We look for the pressure that brings the mean nearest-neighbour distance of Mg2Pb (antifluorite) to 2.83 Å, within 0.01 Å, using SevenNet-0 calculations in SevenNet. Only the settings 0, 2, 4 and 8 GPa are available for calculation.

At 0 GPa, the calculation returns 3.00 Å. So far the result is too high, and physics points the way: pressure usually brings the atoms closer together. The search therefore tries 4 GPa and obtains 2.90 Å. Fitting a straight line to the last two runs, we expect the target at about 6.8 GPa. The run at 8 GPa, the nearest setting, returns 2.84 Å. This result lies close enough to the target of 2.83 Å, and the search ends after three runs.